We determine, with r2SCAN in VASP, the share of Sb replaced by Bi at which V3Sb2 (R-3m) attains a lattice parameter a of 5.49 Å to within 0.01 Å. Calculations are available only at 0, 25, 50, 75 and 100 %.

The first run, at 75 %, gives 5.63 Å.
This is too high, and one run does not show the direction, so a second run follows at 100 %. It gives 5.65 Å.
Reversing direction to 25 % yields 5.55 Å.
Continuing beyond the last setting to 0 % gives 5.49 Å.
This is within tolerance of the target, and no further runs are needed.